**Biaxial strain in the (100) plane as a route to a target minimum direct gap in Cu2SiSe3 (Cc)**

For Cu2SiSe3 (Cc), the aim is a minimum direct gap of 6.04 eV, within 0.03 eV, and the biaxial strain in the (100) plane needed for it is sought through calculations with LC-ωPBE in VASP. All structures had first been relaxed with r2SCAN. Runs could be performed at 0, +1.5, +3 and +4.5 % and at no other settings.

At 0 %, the first run yields 6.21 eV. With the first run placed at the extreme end of the range and its result too high, the search could only move in one direction. +3 % was therefore tried next, giving 5.84 eV.

A straight line through the last two runs reaches the target at about +1.4 %. The nearest available setting is +1.5 %, which gives 6.04 eV. That result is within the tolerance, and no further runs were needed.